# Y2TeO2 (I4/mmm): adjusting the biaxial strain in the (001) plane to reach a given minimum direct gap

In this exercise we ask at which biaxial strain in the (001) plane the minimum direct gap of Y2TeO2 (I4/mmm) reaches 2.16 eV, within 0.01 eV. We answer the question with PBE calculations in CP2K. All calculations start from structures that were relaxed with PBEsol in a previous step. For this task, the runs have been set up at -1, 0, +1 and +2 % and at no other settings.

As a starting point we take -1 %, and the result is 2.31 eV.

Since the first run already sat at an end of the range and came out too high, the search can only move the other way. 0 % gives 2.28 eV.

The last step went in the right direction but not far enough, so we go on to +1 %, which gives 2.22 eV.

A straight line through the last two runs reaches the target at about +2.0 %. The nearest available setting is +2 %, and it gives 2.16 eV.

This meets the target of 2.16 eV within the tolerance, and the search is complete.